Among 12 crystals of three elements, we seek one with an elastic constant C12 of 65.2 GPa to within 5.0 GPa, calculating the elastic constant C12 with PBE in Quantum ESPRESSO 7.5 for one candidate at a time.

For each candidate, the volume per atom is already available from earlier calculations and is reported below.

| candidate | volume per atom (Å³) |
|---|---|
| Y2PN (P4/mmm) | 18.989 |
| ScGa3N4 (Pm-3m) | 10.304 |
| PdCu3N (Pm-3m) | 11.679 |
| CsTlI2 (P-3m1) | 52.327 |
| La3PbC (Pm-3m) | 28.880 |
| Zr2CN (P4/mmm) | 12.574 |
| RbMnF3 (cubic perovskite) | 15.899 |
| Li2ZrN2 (P-3m1) | 10.225 |
| NbFeSb (half-Heusler) | 17.654 |
| YGaP2 (P-4m2) | 25.967 |
| B4P3N (P-43m) | 10.213 |
| RbKH2 (P4/mmm) | 25.492 |

Previous results for crystals of three elements reveal an inverse correlation: those with a larger volume per atom mostly exhibit a lower elastic constant C12. This informs the order of evaluation.

For the first candidate, ScGa3N4, the calculated elastic constant C12 is 137.3 GPa. As this exceeds the target, a crystal with a larger volume per atom is chosen next: La3PbC, with 28.880 Å³, which gives 27.8 GPa. From a linear estimate through the last two points, the target should lie at a volume per atom of approximately 22.535 Å³. We therefore calculate RbKH2 (25.492 Å³), the nearest remaining candidate, obtaining 7.3 GPa. The result for RbKH2 moved away from the target, contrary to the rule of thumb, indicating that the volume per atom alone does not determine the outcome. The search therefore continues. Since the result lies below the target, the next candidate should have a smaller volume per atom. The choice is PdCu3N (11.679 Å³), giving 114.5 GPa. A linear estimate based on the two latest results gives a volume per atom of about 18.031 Å³. The closest remaining crystal, NbFeSb (17.654 Å³), yields 92.5 GPa. Since the result lies above the target, the next candidate should have a larger volume per atom. The choice is Y2PN (18.989 Å³), giving 64.7 GPa. This crystal thus satisfies the target, and the search ends after six runs in total.